# Search for a target lattice parameter a among crystals of space group Pm-3m that contain phosphorus

Out of 11 crystals of space group Pm-3m that contain phosphorus, I wanted one whose lattice parameter a came to 5.6114 Å within 0.0400 Å. I ran PET-MAD-S 1.6 calculations in UPET, one candidate after another.

Here is the mean atomic mass for each candidate, which was known beforehand.

| candidate | mean atomic mass (u) |
|---|---|
| Lu4Sb3P | 137 |
| Lu4Bi3P | 170 |
| Lu4As3P | 119 |
| Ga3InP4 | 56 |
| Y3AlP4 | 52 |
| Y4PSe3 | 78 |
| V4P | 47 |
| Y3TlP4 | 74 |
| Y3InP4 | 63 |
| La4SbP3 | 96 |
| Ca3PI3 | 76 |

Earlier results for crystals of space group Pm-3m that contain phosphorus showed that those with a higher mean atomic mass mostly had a larger lattice parameter a, so I used that to guide the choice.

1. The search began with Lu4Bi3P, for which I got 6.0073 Å.
2. Since the value was too high, I went for Lu4As3P, with a lower mean atomic mass of 119 u. It came out at 5.6275 Å.

Since that was close enough to 5.6114 Å, this crystal was the one sought.